## Finding the share of Si replaced by Ge that gives PdSi (P2_13) a chosen density

For PdSi (P2_13), which share of Si replaced by Ge gives a density of 8.8 g/cm³, within 0.1 g/cm³? We answer this with calculations in the unnamed code, using PBE. The choice of settings is limited to 0, 25, 50, 75 and 100 %, and no further values can be calculated.

The first run, at 50 %, gives 8.3 g/cm³. Too low, then. Since one run alone does not indicate the direction, we make a second at 25 % and obtain 8.1 g/cm³. The direction was wrong, so we try 100 %, on the opposite side. The result is 9.2 g/cm³. Drawing a straight line through the last two results, we expect the target at about 73 %. The nearest setting we can use is 75 %. It gives 8.8 g/cm³. The value lies inside the tolerance, so the search finishes with four runs.